### The strain along [0001] under uniaxial stress needed for a given mean nearest-neighbour distance of LiTaNbAgO6 (R3)

For LiTaNbAgO6 (R3), the task is to find the strain along [0001] under uniaxial stress at which the mean nearest-neighbour distance comes to 1.9815 Å, give or take 0.0005 Å. The runs were done with PBE in VASP. One thing to be aware of is that the setting cannot be varied freely. Runs are possible at -2, -1, 0, +1 and +2 % and at no other values.

Starting at -1 %, the value is 1.9824 Å. The value is too high, but a single run cannot show which way the setting should change. A second run at +1 % gives 1.9774 Å.

With the target somewhere between -1 % and +1 %, the obvious next setting is 0 %. The result is 1.9800 Å. Neither -1 % nor 0 % gives a value within the tolerance, although the target of 1.9815 Å lies between their results and they are adjacent settings. The closest is -1 %, with 1.9824 Å. A linear estimate places the target at about -0.6 %.